## Tuning the mean nearest-neighbour distance of WS2 (P6_3/mmc) by biaxial strain in the (0001) plane

At which biaxial strain in the (0001) plane does WS2 (P6_3/mmc) reach a mean nearest-neighbour distance of 2.4610 Å, within 0.0020 Å? We determine this by rVV10 calculations with VASP. No settings other than -1.5, 0, +1.5 and +3 % can be used for a run.

Run 1 is made at 0 %. Result: 2.4429 Å.

Known from physics: stretching a crystal usually moves its atoms apart. With the current value too low, the search moves to +1.5 % and obtains 2.4535 Å.

Drawing a straight line through the last two results, we expect the target near +2.6 %. The closest setting we can use is +3 %. It gives 2.4651 Å.

The target of 2.4610 Å is enclosed by the results for +1.5 % and +3 %, two neighbouring settings, but the tolerance is met by neither. The nearer result belongs to +3 % and is 2.4651 Å. If one joins the two results by a straight line, it crosses the target at about +2.5 %.